Among 10 crystals that contain phosphorus, a crystal with a shear modulus of 42.3 GPa ± 0.8 GPa is sought. Candidates are calculated one after another using MACE 0.3.16 at the MACE-MPA-0+D3(BJ) level. The following values of volume per atom were taken from earlier calculations on the candidates.

```json
[
  {"candidate": "B6PN5", "structure": "P-6m2", "volume per atom (Å³)": 9.8},
  {"candidate": "AlBP2", "structure": "P-4m2", "volume per atom (Å³)": 15.1},
  {"candidate": "In6SbAs4P", "structure": "Cm", "volume per atom (Å³)": 29.0},
  {"candidate": "Al4As3P", "structure": "Pmm2", "volume per atom (Å³)": 22.1},
  {"candidate": "CaAgPO4", "structure": "Cmcm", "volume per atom (Å³)": 13.0},
  {"candidate": "Ga3In3AsP5", "structure": "Cm", "volume per atom (Å³)": 23.5},
  {"candidate": "Ga3In3Sb4P2", "structure": "Cm", "volume per atom (Å³)": 28.4},
  {"candidate": "CaMgPI", "structure": "R3m", "volume per atom (Å³)": 25.7},
  {"candidate": "In4SbP3", "structure": "P-43m", "volume per atom (Å³)": 28.0},
  {"candidate": "Zn3In3As2PTe3", "structure": "Cm", "volume per atom (Å³)": 28.0}
]
```

In earlier results for crystals that contain phosphorus, the volume per atom and the shear modulus mostly move in opposite directions: a larger volume per atom goes with a lower shear modulus. This trend is used in selecting the next candidate.

Starting with Ga3In3AsP5, a value of 33.9 GPa was obtained. As the last result is too low, Al4As3P, with a smaller volume per atom (22.1 Å³), was calculated next and gave 36.7 GPa. Being below the target, the result points to a smaller volume per atom. For AlBP2 (volume per atom 15.1 Å³), the calculation gave 42.1 GPa. The target of 42.3 GPa is thereby met within the tolerance, and this crystal is identified as the one sought.